Problem: which of the 11 crystals of three elements has a transverse speed of sound of 2.451 km/s, to within 0.100 km/s? The transverse speed of sound is calculated with r2SCAN+rVV10 in the unnamed plane-wave code, one candidate at a time. Earlier calculations give the volume per atom of each candidate, listed below.

| candidate | structure | volume per atom (Å³) |
|---|---|---|
| Ti2CN | P4/mmm | 9.73 |
| GaAlAs2 | P-4m2 | 22.62 |
| Ca4As2O | I4/mmm | 22.36 |
| MgCoO3 | R-3 | 9.23 |
| SnPb3Te4 | Pm-3m | 33.61 |
| NaAgSe | P4/nmm | 21.23 |
| ScInO3 | R-3 | 12.12 |
| CaPd5Se | P4/mmm | 16.84 |
| Sc3GaN4 | Pmmm | 10.87 |
| WPbO4 | I4_1/a | 14.78 |
| Ca2SnO4 | Pbam | 12.89 |

Earlier results for crystals of three elements show that those with a larger volume per atom mostly have a lower transverse speed of sound. This guides the choice.

We begin with Ca4As2O, which gives 3.685 km/s. The result is too high, so a crystal with a larger volume per atom comes next: SnPb3Te4, with a volume per atom of 33.61 Å³. It gives 1.908 km/s. The value is too low. Moving to a smaller volume per atom, GaAlAs2 (22.62 Å³) gives 3.188 km/s. Conclusion: the search, which took three runs, did not turn up a suitable crystal. By the guiding rule and the values obtained, the volume per atom ought to lie between 22.62 Å³ and 33.61 Å³. No untried candidate is in that range. The result nearest to it came from SnPb3Te4, at 1.908 km/s.